The question was at which strain along [001] under uniaxial stress the volume per atom of Sb2AsPO10 (C2) comes to 13.35 Å³, within 0.02 Å³. I answered it by calculations with PBE in VASP. Please keep in mind that the runs are restricted to -1.5, -0.75, 0, +0.75 and +1.5 %.

The first run, at +0.75 %, gave 13.57 Å³. With the result too high, I relied on the fact that stretching a crystal usually gives it more volume. That points towards -0.75 %, which gave 13.40 Å³. On a straight line through the two latest runs, the target falls at about -1.19 %. The run at -1.5 %, the closest available, gave 13.31 Å³. I was not able to find a setting that reaches the target. The results for -1.5 % and -0.75 %, which are adjacent among the available settings, bracket 13.35 Å³ without either being within the tolerance. The closest result is that of -1.5 %, 13.31 Å³. On a straight line between the two, the target would be reached at about -1.17 %.